Which of 15 crystals that contain molybdenum has a density of 4.4 g/cm³, to within 0.1 g/cm³? We calculate the density with rev-vdW-DF2 in VASP, one candidate at a time. The mean atomic mass is already known for every candidate and is listed below.

| candidate | mean atomic mass (u) |
|---|---|
| W3MoSe8 (P-6m2) | 106.6 |
| VMoTeSe3 (P3m1) | 85.2 |
| TiMoC (P3m1) | 51.9 |
| ReMo3Te4S4 (Pm) | 92.7 |
| TiMo2S6 (C2/m) | 48.0 |
| MoSbI (P-6m2) | 114.9 |
| MoTe2 (CdI2 type) | 117.0 |
| VMoTe4 (Pmma) | 109.5 |
| Ti2MoSn2Se10 (C2) | 81.3 |
| MoTeS (Pm) | 85.2 |
| Mo4Se7S (Cm) | 80.7 |
| TaMoTe4 (P-6m2) | 131.2 |
| TiMo2Se6 (P-3m1) | 79.3 |
| MoSeS (R3m) | 69.0 |
| Mo2TeS3 (Pmn2_1) | 69.3 |

We choose with a rule drawn from earlier results for crystals that contain molybdenum: a higher mean atomic mass mostly means a higher density. The search begins with Ti2MoSn2Se10, which gives 5.8 g/cm³. The value exceeds the target, so we turn to a crystal with a lower mean atomic mass. For TiMoC, at 51.9 u, the result is 6.9 g/cm³. This is a step in the wrong direction: TiMoC departs from the target despite the rule of thumb. So the mean atomic mass does not decide everything, and we carry on. To bring the value down, we pick TiMo2S6, whose mean atomic mass of 48.0 u is lower. This yields 4.4 g/cm³. That matches 4.4 g/cm³ within the tolerance, so this crystal is the one sought, found after three runs.